Crystals that contain sodium: selection of a crystal with a given band gap

This search concerns 14 crystals that contain sodium, of which one with a band gap within 0.20 eV of 2.71 eV is to be found. Each candidate is evaluated separately in GPAW with revPBE. Prior to these calculations, the structures had been relaxed using PBEsol.

For guidance, the mean atomic mass of every candidate, known in advance, is tabulated below.

| candidate | mean atomic mass (u) |
|---|---|
| Cs2NaSbCl6 (P4/mmm) | 62 |
| Na2SeO3 (P321) | 29 |
| Na6LiAgS4 (C2/m) | 32 |
| NaHfCu3Se4 (P-43m) | 79 |
| Cs2NaSbCl6 (Fm-3m) | 62 |
| Na2CdSnSe4 (C2/m) | 74 |
| Na6LiAuS4 (C2/m) | 39 |
| Na6LiCuS4 (C2/m) | 28 |
| NaHgP (P4/nmm) | 85 |
| Na4NiPdAs4 (C2/m) | 56 |
| Na3Sb (P6_3/mmc) | 48 |
| NaY3TeSeS3 (P-6) | 66 |
| NaBr (rock salt) | 51 |
| NaCd (Pmmn) | 68 |

In earlier results for crystals that contain sodium, the mean atomic mass and the band gap mostly move in opposite directions: a higher mean atomic mass goes with a smaller band gap. This trend is used in selecting the next candidate.

1. The search begins with Cs2NaSbCl6 (P4/mmm), giving 0.67 eV.
2. Being below the target, the result points to a lower mean atomic mass. For Na6LiAuS4 (mean atomic mass 39 u), the calculation gave 2.67 eV.

This crystal reproduces 2.71 eV within the tolerance and is therefore the one that was looked for.